The aim is to find the strain along [010] under uniaxial stress that brings the volume per atom of AlGa3O6 (Cm) to 11.059 Å³, to within 0.008 Å³. Calculations use GFN1-xTB in tblite. The available settings are -3.6, -2.4, -1.2 and 0 %, and runs are limited to these.

We start at −2.4 % and obtain 11.003 Å³.

The value so far is too low. Since stretching a crystal usually gives it more volume, the next run uses −1.2 %, which gives 11.054 Å³. That is close enough to the target of 11.059 Å³, and the search stops here.